Of 13 crystals of space group R-3m that contain fluorine, one was sought with a Young's modulus of 14 GPa, within 2 GPa. The Young's modulus was calculated candidate by candidate, using PBE in VASP.

Values of formation energy from earlier calculations, one per candidate:

| candidate | formation energy (eV/atom) |
|---|---|
| LiScF4 | -3.49 |
| NaBiF4 | -2.53 |
| Cs2IF | -2.08 |
| AgHF2 | -1.31 |
| NaAsF4 | -2.19 |
| NaSbF4 | -2.43 |
| BaSrF4 | -3.89 |
| CdSnF4 | -2.19 |
| CsRbF2 | -2.65 |
| CaPbF4 | -3.14 |
| LiSbF4 | -2.38 |
| LiTlF4 | -2.12 |
| CsNaF2 | -2.57 |

Guide for the choice: in earlier results for crystals of space group R-3m that contain fluorine, those with a higher formation energy mostly had a lower Young's modulus.

1. The first crystal calculated was CdSnF4, with a result of 56 GPa.
2. Above target, so the search went to AgHF2, whose formation energy of -1.31 eV/atom is higher. Result: 14 GPa.

The value fell within the tolerance, so the search ended with this crystal.